Crystals that contain tantalum with a specified formation energy

This section searches 9 crystals that contain tantalum for a formation energy of -1.115 eV/atom within 0.100 eV/atom, calculating one candidate after another with r2SCAN in VASP. Earlier calculations give the following values of mean nearest-neighbour distance for the candidates.

```
candidate	mean nearest-neighbour distance (Å)
Ba3CaTa2O9 (P6_3/mmc)	2.1666
Ta3Ga (Cmmm)	2.7749
Ta3WN4 (Imm2)	2.2115
Ta8Ag2O21 (C2/m)	1.9848
TaVN (P4/nmm)	2.1386
La3YTa2Nb2O16 (C2)	1.9745
Ta2O5 (Cm)	1.9391
CaTa2Bi2O9 (I4/mmm)	2.0989
TaPt5 (C2/m)	2.7441
```

Earlier results for crystals that contain tantalum show that those with a larger mean nearest-neighbour distance mostly have a higher formation energy. This guides the choice of the next candidate. Run 1: TaPt5, -0.560 eV/atom. Since the value lies above the target, Ta3WN4 is chosen for its smaller mean nearest-neighbour distance of 2.2115 Å. It yields -1.061 eV/atom. This is the crystal sought. The search is complete after two runs.